Here we look for the biaxial strain in the (001) plane at which the strain normal to the plane of HfCo2Si2 (I4/mmm) equals −1.7 %, within 0.2 %, based on MACE-MPA-0 calculations in MACE. Runs are available only at the following settings: -1.6, -0.8, +0.8 and +1.6 %.

Starting at −0.8 %, the calculation gives 0.9 %.
Going to +0.8 % is the natural next step, because the value is too high and a crystal that is stretched in a plane usually gets thinner across it. The run at +0.8 % gives −0.9 %.
Drawing a straight line through the last two results puts the target near +1.51 %. The closest setting on offer is +1.6 %, and it gives −1.8 %.
This result is close enough to the target of −1.7 %, and the search stops after three runs.